# Selecting from crystals of three elements by band gap

Calculations with HSE06 in VASP, done for one candidate at a time, are used to find which of 10 crystals of three elements has a band gap of 3.1 eV, within 0.1 eV. Before these calculations, all structures had been relaxed with PBEsol. Already available for all candidates is the mean atomic mass, listed here.

```
candidate  structure  mean atomic mass (u)
MgBe3Te4       P-43m                 70.22
GaAl3N4        Pm-3m                 25.84
Li7VO6            R3                 13.97
MgSnO3           R-3                 38.20
Tl2ICl          Amm2                142.78
VInO4         I4_1/a                 38.29
Al3P2N          P3m1                 26.15
AlGa2P3         Imm2                 43.23
ZnCdSe2          R3m                 83.93
Tl2SiSe3         P-1                112.29
```

Since earlier results for crystals of three elements show a smaller band gap mostly where the mean atomic mass is higher, the candidates are chosen with this in mind. The search begins with GaAl3N4, which gives 3.3 eV. This is too high, so a crystal with a higher mean atomic mass comes next: MgSnO3, whose mean atomic mass is 38.20 u. It gives 4.4 eV. Against the rule of thumb, MgSnO3 moved the result away from the target. Clearly the mean atomic mass is not the only factor, and the search goes on. With the value above the target, Tl2SiSe3 is tried next for its higher mean atomic mass of 112.29 u. The result is 2.0 eV. From a linear estimate through the last two results, the target lies near a mean atomic mass of 78.33 u. The closest remaining candidate is ZnCdSe2, at 83.93 u, which gives 1.8 eV. For ZnCdSe2, the value moved the wrong way despite the mean atomic mass, which shows that the mean atomic mass does not decide everything. The search continues from here. The next candidate, VInO4, has a lower mean atomic mass (38.29 u), as the last result was too low. It gives 3.1 eV. This is the crystal that was looked for, and the search ends here.